Screening crystals that contain silicon by minimum direct gap

The task is to find, among 10 crystals that contain silicon, one with a minimum direct gap of 2.95 eV within 0.10 eV. Each candidate is calculated in turn with vdW-DF-C09 in SIESTA. The crystal structures were relaxed beforehand with another method, PBEsol.

The mean atomic mass of each candidate is already known:

```
candidate  structure  mean atomic mass (u)
Si2Ge3           R3m                    55
HfSi5N8           Pm                    31
Si2GeN4       P2_1/m                    26
Mg2SiSnN4        I-4                    31
Si5GeN8           Pm                    23
ZrSi5N8          I-4                    25
TiSi6C7          R3m                    21
Si2Ge          P-3m1                    43
SiGeO4          P2_1                    27
SiGeO4       P-42_1m                    27
```

Among crystals that contain silicon, a higher mean atomic mass has mostly gone with a smaller minimum direct gap in earlier results, so the search uses this as a guide.

Candidate one, Si2Ge, has a minimum direct gap of 1.00 eV. The result lies below the target, so SiGeO4 (P2_1), whose mean atomic mass is lower at 27 u, is tried. It gives 4.10 eV. Since the value is too high, the search moves to a higher mean atomic mass. The choice is HfSi5N8 (31 u), which gives 2.98 eV. Match found. The search is complete after three runs.